# Selecting among crystals that contain lead by minimum direct gap

We look among 8 crystals that contain lead for one with a minimum direct gap of 1.8 eV, to within 0.1 eV. Each candidate is calculated separately with PBEsol in CP2K 2026.2.

The table below lists the mean nearest-neighbour distance of each candidate, taken from earlier calculations.

```
candidate            mean nearest-neighbour distance (Å)
SrPbO3 (I4/mcm)                                     2.28
Hf2SiPbO8 (I-4m2)                                   1.89
CdPbTe2 (P3m1)                                      2.90
Cs2SnPbBr6 (P4/mmm)                                 3.18
ZrTi2Pb3O9 (Cm)                                     2.03
ZrSnPb2O6 (P4mm)                                    2.16
HfPbO3 (Amm2)                                       2.13
Sr4SnPbO8 (C2/m)                                    2.20
```

In earlier results for crystals that contain lead, candidates with a larger mean nearest-neighbour distance mostly showed a smaller minimum direct gap. That trend guides the selection here.

First up is HfPbO3, with a calculated minimum direct gap of 2.6 eV.

Since the value is too high, the next choice is SrPbO3, whose mean nearest-neighbour distance of 2.28 Å is larger. It yields 0.3 eV.

To bring the value up toward the target, we try a smaller mean nearest-neighbour distance. ZrSnPb2O6, at 2.16 Å, gives 2.3 eV.

The last two results, joined by a straight line, indicate a mean nearest-neighbour distance of about 2.19 Å. The next candidate is therefore Sr4SnPbO8, whose mean nearest-neighbour distance of 2.20 Å is closest, and the calculation gives 1.9 eV.

This is close enough to the target, and the search among the candidates ends here after four runs.